## Which of the crystals that contain copper has the wanted density

Target: a density of 11.79 g/cm³, within 0.30 g/cm³. Candidates: 11 crystals that contain copper. Each is calculated in turn with PBEsol in SIESTA 5.4.2. The mean atomic mass is known for all candidates and is given here.

```
candidate	structure	mean atomic mass (u)
Al2CuAg2	Immm	66.65
Lu2CuO4	I4/mmm	68.21
CuAg3Sn4	P-3m1	107.75
Zn2CuO3	P6_3mc	40.38
In2NiCuAgPd3	Pm	97.38
CuBSe2	I-42d	58.07
CsRbCuBr4	I-4m2	85.93
TiCuSb	P6_3/mmc	77.72
Ba2Cu3Cl2O4	I4/mmm	54.56
InCu2Au	F-43m	109.72
TaCu	CsCl type	122.25
```

For crystals that contain copper, mean atomic mass and density mostly rise together: a higher mean atomic mass, a higher density. This guides which candidate comes next. Run 1 is CuBSe2. Its density comes out as 5.70 g/cm³. The result is below the target. CuAg3Sn4 has a higher mean atomic mass (107.75 u) and is tried next. It gives 8.30 g/cm³. Below the target. A higher mean atomic mass is needed, so TaCu comes next, with 122.25 u. Its result is 14.03 g/cm³. By a straight line through the two latest results, the target lies near a mean atomic mass of 116.58 u. InCu2Au is closest among the rest, at 109.72 u, and gives 11.81 g/cm³. That matches 11.79 g/cm³. Search done after four runs.